Runs with PW91+SOC in GPAW 26.7.0 determine at which biaxial strain in the (110) plane the band gap of GaAs (zinc blende) comes to 0.452 eV, within 0.010 eV. The crystal structures had been relaxed with PBEsol before these calculations. The settings open to calculation are -2, -1, 0 and +1 %, and no others.

Starting at 0 % gives 0.382 eV. Too low, with no direction known from one run. A second run at +1 % yields 0.225 eV. The change was in the wrong direction. A run at −1 % yields 0.448 eV. This meets the target within the tolerance. The search ends after three runs.

The runs, in the order in which they were carried out, are as follows.

```
strain (%)  band gap (eV)
0                   0.382
1                   0.225
−1                  0.448
```